**The pressure at which SrBi2O6 (P-31m) reaches the wanted lattice parameter c**

Our aim was to tune the pressure until the lattice parameter c of SrBi2O6 (P-31m) came within 0.03 Å of 5.41 Å. All runs were done in VASP with MS-PBEl. The runs were limited to 0, 2.5, 5 and 7.5 GPa, so no other settings were available to us.

At 7.5 GPa, the result is 5.14 Å. Our current value is too low. From physics we expect that pressure usually shortens the lattice parameters. Following that, we chose 2.5 GPa, and it gave 5.36 Å.

We moved in the right direction, just not far enough. Going on to 0 GPa gives 5.49 Å. We could not find a setting that hits 5.41 Å within the tolerance. It sits between the results of the neighbouring settings 0 GPa and 2.5 GPa. Of these, 2.5 GPa comes closest with 5.36 Å. Drawing a straight line between them suggests the target would be reached at about 1.5 GPa.

The table that follows gives each of these runs in the order they were performed.

```
pressure (GPa)  c (Å)
7.5              5.14
2.5              5.36
0                5.49
```